The goal is to find the biaxial strain in the (0001) plane at which the band gap of Mg5Zn3O8 (R3m) comes to 2.44 eV, give or take 0.01 eV. The tool for this is PBEsol, run in VASP 6.6.1. The calculations could be run only at -2.25, -1.5, -0.75 and 0 %.

A first run at 0 % returns 2.35 eV. Starting at one end of the range gave a value below the target. The search can now only go in one direction. It continues with −1.5 %. The result there is 2.41 eV. A straight line through the last two runs reaches the target at about −2.25 %. The nearest available setting is −2.25 %, which gives 2.44 eV. This meets the target closely enough, and the search ends.